## Screening crystals that contain tungsten for a given mean nearest-neighbour distance

This brief looks among 15 crystals that contain tungsten for one with a mean nearest-neighbour distance of 2.639 Å, with a tolerance of 0.030 Å. Runs use PBE in GPAW, one candidate at a time. Each candidate's mean atomic mass is known in advance. The table gives it.

| candidate | mean atomic mass (u) |
|---|---|
| Ti3W2Si3 (P6_3/mcm) | 74.44 |
| HfAlW (P-6m2) | 129.77 |
| VWN2 (Pmm2) | 65.70 |
| Al3Ru2W3 (Pmm2) | 104.33 |
| RuWC2 (P3m1) | 77.23 |
| TiWO4 (Cmmm) | 49.28 |
| HfWN (Cmmm) | 125.45 |
| IrWO6 (P4/mmm) | 59.01 |
| W2GeSnO10 (Pm) | 51.36 |
| HfCo2WSi2 (Pmc2_1) | 89.39 |
| Ta3Cr3W2N4 (P4mm) | 93.55 |
| ZrWB4 (P-6m2) | 53.05 |
| WSiC2 (P6_3mc) | 58.99 |
| CsW2N6 (Fd-3m) | 64.96 |
| Hf3WSi2 (C2) | 129.25 |

Within crystals that contain tungsten, earlier results link a higher mean atomic mass to a larger mean nearest-neighbour distance in most cases. I let this steer the search.

First, Ti3W2Si3: 2.554 Å.

That is too low, so I turn to a crystal with a higher mean atomic mass: RuWC2, at 77.23 u. It gives 1.982 Å.

Against the rule of thumb, RuWC2 moved the value away from the target. The mean atomic mass does not decide everything. Since the value falls short, I move to a higher mean atomic mass and choose HfAlW (129.77 u). The result is 2.745 Å.

A linear estimate places the target at about 122.47 u in mean atomic mass. Among the remaining crystals, HfWN (125.45 u) is nearest. Its result is 2.109 Å.

Since the value falls short, I move to a higher mean atomic mass and choose Hf3WSi2 (129.25 u). The result is 2.650 Å.

It matches the target of 2.639 Å, and I stop after five runs.